Among 12 crystals with the zinc-blende structure, one with a lattice parameter a of 5.2987 Å, within 0.0400 Å, was sought. The lattice parameter a was calculated for one candidate at a time with VASP at the r2SCAN level. For all candidates, the mean atomic mass was known beforehand. The values are given below.

| candidate | mean atomic mass (u) |
|---|---|
| NaH | 12.0 |
| FeSi | 42.0 |
| GaSb | 95.7 |
| BeS | 20.5 |
| CdSe | 95.7 |
| BiTe | 168.3 |
| NaF | 21.0 |
| BeTe | 68.3 |
| AlNi | 42.8 |
| AlGa | 48.4 |
| PbO | 111.6 |
| MnAs | 64.9 |

In earlier results for crystals with the zinc-blende structure, candidates with a higher mean atomic mass mostly showed a larger lattice parameter a as well. The search is directed accordingly. For MnAs, calculated first, the result was 5.7184 Å. A result above the target was obtained, so FeSi was selected, having a lower mean atomic mass of 42.0 u. The calculation gave 5.3258 Å. This crystal meets the tolerance and is recorded as the result of the search, which required two runs.